## Matching a target transverse speed of sound within a set of crystals that contain lead

The question here is which of 11 crystals that contain lead has a transverse speed of sound of 2.63 km/s to within 0.04 km/s. We calculate the transverse speed of sound candidate by candidate with MACE-MPA-0, using MACE.

We start from the mean nearest-neighbour distance values of the candidates, which earlier calculations have already provided.

```
candidate,structure,mean nearest-neighbour distance (Å)
MgPb2Se2S,Immm,2.84
SnPbBi2O6,R-3,2.20
LiGaPb2O6,P-31m,2.09
Ba4SnPbO8,P2/m,2.33
Ge2SnPb,P-4m2,2.69
CsPbBr2Cl,P4/mmm,3.18
NaLaPb2O6,P4/mmm,2.29
Mn2CdFe4Pb,R-3m,2.65
PbBiO2,P6_3/mmc,2.34
BaAl2PbO6,P4/mmm,2.09
SrSn2Pb,P4/mmm,3.49
```

Among crystals that contain lead, a larger mean nearest-neighbour distance has mostly gone together with a lower transverse speed of sound in earlier results. This trend guides which candidate we try next.

We begin with Mn2CdFe4Pb, whose transverse speed of sound comes out at 1.68 km/s. The value lies below the target, so we move to LiGaPb2O6, whose smaller mean nearest-neighbour distance of 2.09 Å should help. It gives 2.63 km/s. This is within the tolerance of the target value, so this crystal is the one we were looking for, found after two runs.